# Finding the pressure that gives BN (wurtzite) a wanted minimum direct gap

Question: at what pressure is the minimum direct gap of BN (wurtzite) equal to 8.194 eV, within 0.005 eV? Method: LDA calculations with GPAW 26.7.0. Before these calculations, the structures had been relaxed with a different method, PBE. Keep in mind that runs can be done at 0, 2, 4 and 8 GPa and nowhere in between.

We start at 0 GPa and get 8.167 eV. The first result, taken at an end of the range, was too low. That leaves settings on one side only, so we go on with 4 GPa, which yields 8.214 eV. From the last two runs, a linear estimate puts the target at about 2.3 GPa. At 2 GPa, the nearest available setting, the result is 8.191 eV. This is within the tolerance, so the search stops here.